Calculations with PBEsol in VASP are used to find the pressure that brings the bulk modulus of Mg2FeH6 (Fm-3m) to 105 GPa within 4 GPa. Only the following settings can be evaluated: 0, 5, 10 and 20 GPa.

The search begins at 10 GPa, which gives 122 GPa.

With the value too high and only one run available, the correct direction is unknown. A run at 20 GPa gives 157 GPa.

From a straight line through the previous two points, the target should be reached at roughly 5.1 GPa. The next run, at 5 GPa, gives 104 GPa.

This meets the tolerance, and the search is complete after three runs.